## Working out the strain along [001] under uniaxial stress needed for a given transverse strain in Si2SnO6 (C2)

What we set out to find was the strain along [001] under uniaxial stress that brought the transverse strain of Si2SnO6 (C2) to 0.24 % within 0.05 %, using PBEsol calculations in VASP. Only the settings -2, -1, +1 and +2 % are admissible for the calculations.

We opened with a run at +2 %. It returned -0.47 %.

Since a crystal that is stretched in one direction usually shrinks across it, and our value was too low, we went to -1 % next. It came out at 0.26 %.

This was close enough to 0.24 %, so no further runs were needed.